Identifying a candidate with the required density among crystals that contain cobalt

Which of 13 crystals that contain cobalt has a density of 9.9 g/cm³, within 0.2 g/cm³? To answer this, candidates are calculated one after another using MACE-MPA-0 in MACE 0.3.16.

The search is guided by the mean atomic mass, which is already known for all candidates:

| candidate | structure | mean atomic mass (u) |
|---|---|---|
| CoNi2 | CdI2 type | 58.77 |
| Co4CuRu | C2/m | 66.72 |
| CoNi | Imma | 58.81 |
| Al2CoIr | Heusler | 76.28 |
| ZnCoO2 | R-3m | 39.08 |
| Sc2InCo | P4/mmm | 65.92 |
| InCo2Sb | C2/m | 88.61 |
| TiCoCuPt | Pmmm | 91.36 |
| MgCoAgSb | Pmn2_1 | 78.22 |
| AlCo4SiO8 | F-43m | 29.91 |
| CoNi3Si2Ge2 | Pm | 54.56 |
| MnCoNi5Pd | Pmm2 | 64.22 |
| Co2RhRu | P2/m | 80.46 |

The choice is guided by earlier results for crystals that contain cobalt, in which a higher mean atomic mass usually accompanies a higher density.

1. The first candidate is CoNi2, whose density comes out at 8.9 g/cm³.
2. The value falls short of the target, so the next candidate should have a higher mean atomic mass. Co4CuRu, at 66.72 u, gives 9.5 g/cm³.
3. Linear estimate from the last two results: mean atomic mass about 72.02 u. Closest remaining candidate: Al2CoIr, at 76.28 u. Result: 9.9 g/cm³.

This meets the target of 9.9 g/cm³ to within tolerance, and the search among the crystals ends.